So, for HfC (P6_3/mmc): which thickness of a film with (0001) faces brings its minimum direct gap to 1.04 eV, to within 0.03 eV? We'll work it out with PBE, using ABINIT. We can only run it at 4.6, 7, 9.3 and 11.6 Å, so those are the settings to pick from.

Our first run is at 11.6 Å, and it comes out at 0.40 eV. Too low on the first try, and that was at the end of the range, so there is nothing further in that direction. We go to 7 Å, which comes out at 0.91 eV.

The last step helped but fell short. Going on to 4.6 Å, we get 1.05 eV. That lands inside the tolerance around the target of 1.04 eV, so we stop.

Here are all the runs from above, in the order we did them.

```
thickness (Å)  minimum direct gap (eV)
11.6                              0.40
7                                 0.91
4.6                               1.05
```